## Biaxial strain in the (100) plane as a control on the mean nearest-neighbour distance of Zn2GaCuTe4 (I-42m)

We want the mean nearest-neighbour distance of Zn2GaCuTe4 (I-42m) at 2.6294 Å, within 0.0010 Å. Calculations with HSE06 in the unnamed code tell us which biaxial strain in the (100) plane achieves this. Runs are available at -1.6, -0.8, 0, +0.8 and +1.6 % and at no other setting, so the answer must be one of these.

The first run, at −0.8 %, gives 2.6165 Å. So far the result is too low. We know that stretching a crystal usually moves its atoms apart. This points us to +0.8 %, and the run there gives 2.6294 Å. That value lies close enough to the target, 2.6294 Å, and we stop after two runs.